Which of 9 crystals that contain sulfur has a density of 1.95 g/cm³, within 0.20 g/cm³? I calculated the density with r2SCAN in GPAW 26.7.0, one candidate at a time.

For every candidate, the mean atomic mass is already known:

```
candidate	mean atomic mass (u)
MgZnS2 (P4/mmm)	38
InTlS2 (I222)	96
GeSb2Te2S2 (Cm)	91
NaLiAl2S4 (P3m1)	27
HgPbSeS (P3m1)	130
Li2MgSnS4 (Pc)	36
Pb2SeS (R-3m)	131
Cu2SnS3 (Cc)	57
Ga2Cu2SeS3 (I4/mmm)	55
```

Among crystals that contain sulfur, earlier results suggest that a higher mean atomic mass mostly goes with a higher density. That gave me a way to choose. The search opens with InTlS2, whose density turns out to be 6.12 g/cm³. Since the value is too high, I chose NaLiAl2S4, with a mean atomic mass of 27 u, which is lower. The result is 2.04 g/cm³. With this, the search is over: this crystal is the one I was after.